There are 11 crystals of three elements to choose from. We look for one with a density of 3.86 g/cm³, within 0.40 g/cm³, calculating one candidate at a time with r2SCAN in the unnamed plane-wave code. The following table gives the known mean atomic mass of each candidate.

```
candidate	mean atomic mass (u)
ZnHg5Te6 (I222)	152.8
LaPd2As2 (P4/mmm)	100.3
SiSn2C (R3m)	69.4
In2AsP (P3m1)	83.9
ZnAgPt2 (P4/mmm)	140.9
LuAuSn (half-Heusler)	163.5
NiSiAs (half-Heusler)	53.9
V3Al3N8 (P-6)	24.7
TaNbMo2 (Cmmm)	116.4
NaNbO3 (C2/c)	32.8
Co2Ni4Pt3 (C2/m)	104.2
```

Among crystals of three elements, a higher mean atomic mass has mostly gone with a higher density in earlier results. The search uses this to choose among the candidates. A first calculation for LuAuSn gives a density of 11.32 g/cm³. The result exceeds the target. We therefore turn to In2AsP, whose mean atomic mass of 83.9 u is lower. Its value is 5.14 g/cm³. A linear estimate gives a mean atomic mass of about 67.4 u for the target. Of the candidates left, SiSn2C lies closest, at 69.4 u. It gives 5.39 g/cm³. For SiSn2C, the value moved the wrong way. So the mean atomic mass does not decide the matter alone. The search proceeds. Since the value is too high, the next candidate should have a lower mean atomic mass. For NiSiAs (53.9 u), the result is 5.97 g/cm³. Against the rule of thumb, NiSiAs lies further from the target than before. The mean atomic mass is therefore not the only influence. The search goes on. Since the value is too high, the next candidate should have a lower mean atomic mass. For NaNbO3 (32.8 u), the result is 3.94 g/cm³. The result falls within the tolerance around the target. This crystal is therefore the one looked for, found after five runs.